The task is to pick from 11 crystals of space group Cmcm that contain selenium one whose mean nearest-neighbour distance is 2.519 Å, to within 0.030 Å. I run PBEsol calculations in GPAW for one candidate after another.

I use the known mean atomic mass of the candidates, given in the following table.

| candidate | mean atomic mass (u) |
|---|---|
| Ag2Se | 98.2 |
| ScBiSeO2 | 73.0 |
| VSe | 65.0 |
| Zr3Te2Se | 101.3 |
| MgSeO4 | 27.9 |
| CsYHgSe3 | 109.9 |
| K2SeOF4 | 31.1 |
| Na2Ge2Se5 | 65.1 |
| VBiSe4 | 96.0 |
| CsAuSe | 136.3 |
| CuAgSe | 83.5 |

Earlier results for crystals of space group Cmcm that contain selenium show that those with a higher mean atomic mass mostly have a larger mean nearest-neighbour distance. I use this to choose the next candidate. I start with VBiSe4, whose mean nearest-neighbour distance comes out as 2.348 Å. Since that falls short, I pick CsYHgSe3, with the higher mean atomic mass of 109.9 u. Its result is 2.828 Å. A straight line through the last two results puts the target at a mean atomic mass of about 101.0 u. Of the crystals left, Zr3Te2Se comes nearest (101.3 u), and it gives 2.803 Å. Too high. I move to a lower mean atomic mass and choose Ag2Se (98.2 u), which gives 2.535 Å. With 2.535 Å, Ag2Se is close enough to 2.519 Å. The search took four runs.